# Determination of the pressure required for a given shortest interatomic distance of NaFeAs (P4/nmm)

This section determines, by calculation with PBEsol in the unnamed plane-wave code, the pressure that gives NaFeAs (P4/nmm) a shortest interatomic distance of 2.285 Å to within 0.002 Å. At settings other than -2, -1, 0, 0.3, 0.7, 1.5, 3, 5, 7.5 and 10 GPa, no runs could be done.

At 0 GPa, the first calculation yields 2.310 Å. It is known that pressure usually brings the atoms closer together. With the current value too high, the search therefore moves to 5 GPa, where the result is 2.292 Å. A straight line through the last two runs reaches the target at about 6.94 GPa. The nearest available setting is 7.5 GPa, which gives 2.284 Å. The deviation from the target is now within the tolerance, and the search is concluded.